The goal is an ionisation energy of 6.143 eV, within 0.050 eV. There are 15 sheets that contain bismuth to choose from, and each is calculated with r2SCAN+D4 in VASP 6.6.1 only when needed. The crystal structures were relaxed beforehand with PBE+D3(BJ), a different method from the one used for these values. Earlier calculations give the band gap of each candidate, listed in the table below.

| candidate | form | band gap (eV) |
|---|---|---|
| InBiTeSe2 | single layer | 0.71 |
| BiSb3Te3Se3 | 2 layers | 0.15 |
| Bi4Se5S | 2 layers | 0.75 |
| Bi2TeSe2 | single layer | 1.53 |
| Bi4Te5Se | 2 layers | 0.72 |
| Bi3SbTe6 | single layer | 1.21 |
| Bi2Te2S | 3 layers | 0.61 |
| BiClO | 3 layers | 3.07 |
| Bi2Sb4Te6Se3 | 2 layers | 0.62 |
| BiSb3Te6 | 2 layers | 0.58 |
| Bi2Sb4Te3Se6 | 2 layers | 0.70 |
| Bi2S3 | 2 layers | 1.00 |
| Bi4Te3S3 | 2 layers | 0.30 |
| Bi2Te3 | 2 layers | 0.77 |
| BiSb3Te4Se2 | single layer | 0.93 |

For sheets that contain bismuth, the band gap and the ionisation energy mostly rise together in earlier results, with a larger band gap going with a higher ionisation energy. The choice below follows this. Starting with BiClO, the result is 7.820 eV. Since the result is too high, we pick a crystal with a smaller band gap, namely Bi2TeSe2 (1.53 eV), and get 6.165 eV. Since the result lies within the tolerance, the search is over and this crystal is the one sought.